## Selecting from crystals of space group C2/m that contain sulfur a crystal with a wanted transverse speed of sound

Exercise: which of 12 crystals of space group C2/m that contain sulfur has a transverse speed of sound of 1.3 km/s, within 0.1 km/s? The transverse speed of sound is calculated with SevenNet-l3i5 in SevenNet 0.13.0, one candidate at a time.

Below, volume per atom for each candidate, taken from earlier calculations.

```
candidate   volume per atom (Å³)
Cd5SeS4                     21.5
Hf5S2N5                     14.5
TaPb2SbS6                   25.0
YTaPb2S6                    24.7
TaPb2BiS6                   25.6
Ba2PbBiS6                   28.0
GePb5Se2S4                  26.9
TaPb2AsS6                   23.5
Pb7Se2S5                    27.9
Sn5SeS4                     25.5
La2TeSO2                    21.6
ScTaPb2S6                   23.2
```

Use the trend found earlier for crystals of space group C2/m that contain sulfur: a larger volume per atom mostly means a lower transverse speed of sound. Candidate 1 is Hf5S2N5, which gives 2.7 km/s. Too high, so the next pick has a larger volume per atom: Pb7Se2S5, 27.9 Å³, giving 1.8 km/s. The result is above the target, so we move to a larger volume per atom and take Ba2PbBiS6, at 28.0 Å³. Result: 1.3 km/s. Its value matches 1.3 km/s within the tolerance, so this is the crystal looked for.